**Selecting among crystals that contain aluminium by estimated Vickers hardness**

Which of 11 crystals that contain aluminium has an estimated Vickers hardness of 6.5 GPa, within 0.2 GPa? To answer this, the candidates are calculated one at a time with PBE+D3(BJ) in CP2K. Below, the bulk modulus of each candidate is given. All values stem from earlier calculations.

| candidate | structure | bulk modulus (GPa) |
|---|---|---|
| AlInP2 | R3m | 75.5 |
| InAlSb2 | R3m | 47.5 |
| InAlSb2 | P3m1 | 47.1 |
| AlP | wurtzite | 87.1 |
| AlBAs2 | P-4m2 | 91.3 |
| AlGaIn2Sb4 | I-42m | 42.3 |
| Al2PN | P-4m2 | 122.3 |
| AlBSbAs | R3m | 79.5 |
| AlN | zinc blende | 196.4 |
| Al4As3P | P-4m2 | 76.0 |
| AlGaInP3 | Imm2 | 78.1 |

Earlier work on crystals that contain aluminium gives a rule. A higher bulk modulus mostly means a higher estimated Vickers hardness. The search follows this rule.

The first candidate is AlBSbAs. Its estimated Vickers hardness comes out as 8.4 GPa. The value is too high. So the search moves to a lower bulk modulus. The next candidate is InAlSb2 (R3m) (47.5 GPa), which gives 3.7 GPa. By a linear estimate, the target needs a bulk modulus of about 66.6 GPa. Among the remaining crystals, AlInP2 is closest (75.5 GPa). It gives 5.8 GPa. This is too low. So the next candidate should have a higher bulk modulus. It is AlGaInP3, with a bulk modulus of 78.1 GPa. It gives 6.4 GPa. That matches the target. No further crystal needs to be checked.